Which pressure gives W3MoSi8 (C2/m) a density of 9.118 g/cm³, within 0.020 g/cm³? Runs with SevenNet-0 in SevenNet settle this. The available settings are 0, 2, 4 and 8 GPa. Runs cannot be performed anywhere else.

The first run, at 0 GPa, gives 8.818 g/cm³. The value so far is too low. Since pressure raises the density, the next setting to try is 4 GPa, which gives 8.980 g/cm³. A straight line through the last two runs reaches the target at about 7.4 GPa. The nearest available setting is 8 GPa, which gives 9.132 g/cm³. The result agrees with the target of 9.118 g/cm³ within the tolerance, so no further runs are needed.